### Tuning the volume per atom of RbI (rock salt) by pressure

Using CP2K 2026.2 with PBEsol, we search for the pressure giving RbI (rock salt) a volume per atom of 44.54 Å³, within 0.50 Å³. We can run at 0, 1.5, 3 and 4.5 GPa only.

We start at 0 GPa and obtain 49.36 Å³. It is known that pressure lowers the volume per atom. As the current value is too high, the search moves to 3 GPa and obtains 41.37 Å³. Drawing a straight line through the last two points puts the target near 1.8 GPa. We run the closest available setting, 1.5 GPa, and get 44.39 Å³. The target of 44.54 Å³ is thus met within the tolerance after three runs.